Search over pressure for a given density of Na2PdC2 (P-3m1)

For Na2PdC2 (P-3m1), we look for the pressure at which the density equals 3.503 g/cm³ within a tolerance of 0.030 g/cm³. The answer is found by running PBEsol calculations in GPAW 26.7.0 at several settings. Runs can be carried out at 0, 2.5, 5 and 10 GPa and at no other settings.

The first run, at 10 GPa, gives 3.967 g/cm³. The result up to here was too high. Given that pressure raises the density, the appropriate next setting was 5 GPa, and it gave 3.677 g/cm³.

A linear estimate from the last two runs places the target near 2.0 GPa, so the next run is made at the nearest available setting, 2.5 GPa. It yields 3.500 g/cm³. This is within the tolerance of the target, so the search ended here after three runs.